**Finding a wanted transverse speed of sound among crystals that contain cadmium**

Among 13 crystals that contain cadmium, you look for a transverse speed of sound of 2.063 km/s, with a tolerance of 0.050 km/s. The calculations run one by one in the unnamed code with PBEsol. For each candidate we already know the mean nearest-neighbour distance from previous calculations, as the table shows.

| candidate | structure | mean nearest-neighbour distance (Å) |
|---|---|---|
| CdPbS2 | C2/m | 2.69 |
| Al4CdAs4Se | R3m | 2.46 |
| Al4CdAs4Te | R3m | 2.50 |
| Al4CdAs4S | R3m | 2.43 |
| LiCdAgSiS4 | I-4 | 2.27 |
| Al2CdTe4 | P-42m | 2.67 |
| Cd2SiGeN4 | I-4 | 1.89 |
| Cd3Te2Se | I-4m2 | 2.73 |
| GaCdSbSe | R3m | 2.56 |
| CdAu5 | F-43m | 2.86 |
| Cd2SiGeAs2P2 | C2 | 2.37 |
| ZnCd5Se3S3 | P3m1 | 2.51 |
| MgZnCd2S4 | Pm | 2.41 |

The choice follows a trend from earlier results for crystals that contain cadmium. Where the mean nearest-neighbour distance is larger, the transverse speed of sound is mostly lower. You start with Al2CdTe4, which gives 1.805 km/s. The result lies below the target. You move to a smaller mean nearest-neighbour distance and pick GaCdSbSe (2.56 Å), which yields 2.044 km/s. GaCdSbSe yields 2.044 km/s and meets the target. This takes two runs in total.